At which pressure does the lattice parameter c of ZnO (wurtzite) reach 5.170 Å, within 0.006 Å? Calculations with PET-OMAD-S in UPET 0.3.1 answer this. Values are available at 0, 4, 8 and 12 GPa. Other settings have no entries.

We start at 0 GPa. This gives 5.217 Å. Because pressure usually shortens the lattice parameters, a value that is too high calls for a move to 4 GPa. The run with 4 GPa gives 5.173 Å. This is within the tolerance. The search ends here.